A volume per atom of 10.35 Å³, to within 0.60 Å³, is the aim of a search among 11 crystals of space group P1. Candidates are calculated one at a time with vdW-DF-cx in SIESTA 5.4.2. Each candidate is listed below with its mean atomic mass, known in advance.

| candidate | mean atomic mass (u) |
|---|---|
| Si6PbC | 48.47 |
| Ti2Br3Cl5 | 51.27 |
| Co2Ni2SiGe3 | 60.15 |
| HfZn4Si2GeN8 | 42.55 |
| Na10In2Se3S5 | 42.84 |
| AlTlCu2SeS3 | 66.70 |
| Zn4Si2GeSnN8 | 38.82 |
| ZrZn4Si2GeN8 | 37.10 |
| H2SeO3 | 21.50 |
| H2SO3 | 13.68 |
| AlInCu2SeS3 | 55.51 |

Earlier results for crystals of space group P1 show that a higher mean atomic mass mostly goes with a larger volume per atom. This is used to guide the choice.

The search starts with Ti2Br3Cl5, giving 26.52 Å³. The result exceeds the target, and a candidate with a lower mean atomic mass is therefore chosen, namely H2SO3 (13.68 u). It yields 10.54 Å³. The crystal sought is thus found after two runs.